Out of 13 crystals that contain aluminium, I looked for one with a volume per atom of 11.167 Å³, within 0.700 Å³. Each candidate was calculated in turn using r2SCAN+D3(BJ) in VASP.

Below is a table of the candidates with their mean atomic mass, which is already known.

| candidate | structure | mean atomic mass (u) |
|---|---|---|
| AlB3Sb4 | Pmm2 | 68.31 |
| LaAlSe3 | cubic perovskite | 80.56 |
| AlGa3P4 | P-4m2 | 45.01 |
| Al2TeSe | P6_3mc | 65.13 |
| SrAl4 | I4/mmm | 39.11 |
| InAlSb2 | R3m | 96.33 |
| AlInAs2 | P-4m2 | 72.91 |
| AlGa6As4N3 | R3m | 56.22 |
| AlIn2BiAs2 | Cm | 102.57 |
| YAl2B3N6 | P-6m2 | 21.61 |
| Al3Ga2As5 | I-4m2 | 59.50 |
| GaAlN2 | Cmmm | 31.18 |
| Al3In2As5 | R3m | 68.52 |

For crystals that contain aluminium, earlier results suggest that a higher mean atomic mass usually goes with a larger volume per atom. This trend helped to decide which candidate to try next.

For the first candidate, InAlSb2, the volume per atom is 31.777 Å³. As this is too high, a crystal with a lower mean atomic mass was needed, and YAl2B3N6, at 21.61 u, gives 11.484 Å³. This lies close enough to the target of 11.167 Å³, so the search ended with this crystal after two runs.